We want the pressure that brings the lattice parameter c of Os (hcp) to 4.293 Å, allowing 0.001 Å either way. Calculations with r2SCAN in GPAW 26.7.0 settle this. We can only run the calculation at 0, 2.5, 5 and 7.5 GPa.

The starting point is 7.5 GPa, with a result of 4.285 Å. The value so far is too low. Since pressure usually shortens the lattice parameters, the next setting to try is 2.5 GPa, which gave 4.300 Å. A linear estimate based on the last two runs gives about 4.8 GPa. The closest available choice is 5 GPa, which yields 4.293 Å. This is close enough to the target of 4.293 Å, and the search ends after three runs.